What we want is the pressure at which GaB2PN2 (Cm) has a mean nearest-neighbour distance of 1.533 Å, give or take 0.001 Å. To find it, we run rev-vdW-DF2 calculations in VASP. Before guessing, remember that the setting can only be 0, 5, 10 and 15 GPa, because those are the runs we are able to do.

The first run, at 0 GPa, gives 1.550 Å. We are too high at this point. The physics helps here: pressure usually brings the atoms closer together. So we move to 10 GPa, and that gives 1.538 Å. A linear estimate from the last two runs points to about 14.2 GPa. Taking the nearest available setting, 15 GPa, we get 1.533 Å. So we are within the tolerance of the target and can stop here.